The question here: at what strain along [100] under uniaxial stress does the band gap of ScAl2GaN4 (P4mm) reach 0.593 eV, within 0.009 eV? We answer it with PBE calculations in VASP 6.6.1. Keep in mind that the runs are limited to -3, -2, -1 and 0 %.

The first run, at 0 %, gives 0.781 eV. We started at the edge of the range and landed too high. From here the search can only go one way, so we try -2 %. This gives 0.666 eV. The last two runs, joined by a straight line, point to roughly -3.3 %. We take -3 %, the nearest option, which gives 0.597 eV. That is within the tolerance, so the search ends here after three runs.